The candidates are 14 crystals of three elements. The goal is a band gap of 1.932 eV, within 0.200 eV. Each candidate is calculated separately with HSEsol in VASP. The structures used here come from a prior relaxation with PBEsol.

The mean atomic mass of every candidate is already known and is listed below.

| candidate | mean atomic mass (u) |
|---|---|
| Al3SbAs2 (P3m1) | 59 |
| In3SbAs2 (Cmc2_1) | 103 |
| Mg2SiO4 (spinel) | 20 |
| Cs2NiO2 (I4/mmm) | 71 |
| Al4As3P (Amm2) | 45 |
| Ti3GeO8 (Cm) | 29 |
| Sc2Ti2O7 (Fd-3m) | 27 |
| NaLiH2 (P4/mmm) | 8 |
| TiGeO4 (P-42_1m) | 31 |
| BaCd2P2 (P-3m1) | 85 |
| Ga3Sb2As (P3m1) | 88 |
| Ga4PN3 (P-43m) | 44 |
| LaTaO4 (P-4m2) | 64 |
| NbCu3Se4 (P-43m) | 75 |

In earlier results for crystals of three elements, the mean atomic mass and the band gap mostly move in opposite directions. Candidates with a higher mean atomic mass are therefore expected to have a smaller band gap. This guides the choice.

The search begins with Ga3Sb2As, which gives a band gap of 0.000 eV.

The result lies below the target. The search moves to a lower mean atomic mass. The next candidate is Al3SbAs2, with 59 u. It yields 1.332 eV.

A linear estimate from the last two results points to a mean atomic mass of about 46 u. The closest remaining candidate is Al4As3P, with 45 u. Its result is 1.886 eV.

This is the crystal the search was looking for. It was found after three runs.